Identification of a crystal with a specified defect formation energy among gallium vacancies

Which of 10 gallium vacancies has a defect formation energy of 7.210 eV, within 0.200 eV? Candidates were calculated one at a time using PBE in VASP. The outward shift of the neighbours of each candidate was already known from earlier calculations and is listed below.

```
candidate  crystal structure                                                                  defect  mean outward shift of neighbours (Å)
AlGa3AsP3                R3m                              Ga vacancy (site 3 of 3), cell of 31 atoms                                   0.0
GaCu3               P6_3/mmc                                            Ga vacancy, cell of 23 atoms                                   0.0
Ga2In3As5                 Cm                              Ga vacancy (site 2 of 2), cell of 29 atoms                                  -0.2
BaLaGaO4                I4mm                                            Ga vacancy, cell of 34 atoms                                   0.2
Ga4Sb3As                P3m1                              Ga vacancy (site 3 of 4), cell of 31 atoms                                  -0.3
AlGa2InO6                 R3                              Ga vacancy (site 1 of 2), cell of 39 atoms                                   0.2
GaN                 wurtzite  Ga vacancy, +4.5% biaxial strain in the (0001) plane, cell of 35 atoms                                   0.3
AlGa5P2N4               P3m1                              Ga vacancy (site 1 of 5), cell of 35 atoms                                  -0.2
Al2GaInN4                 Pm                                            Ga vacancy, cell of 31 atoms                                   0.2
GaP                     R-3m                                            Ga vacancy, cell of 27 atoms                                   0.0
```

Among gallium vacancies, earlier data showed outward shift of the neighbours and defect formation energy mostly rising together: a larger outward shift of the neighbours usually meant a higher defect formation energy. Candidates were picked accordingly.

The search started with the Ga vacancy in Ga2In3As5, which gave 3.136 eV.

To bring the value up, a larger outward shift of the neighbours was needed. The Ga vacancy in AlGa3AsP3, at 0.0 Å, was calculated and returned 4.138 eV.

Too low. The next candidate, the Ga vacancy in BaLaGaO4, had a larger outward shift of the neighbours (0.2 Å) and gave 7.236 eV.

This crystal satisfied the criterion, and the search was closed.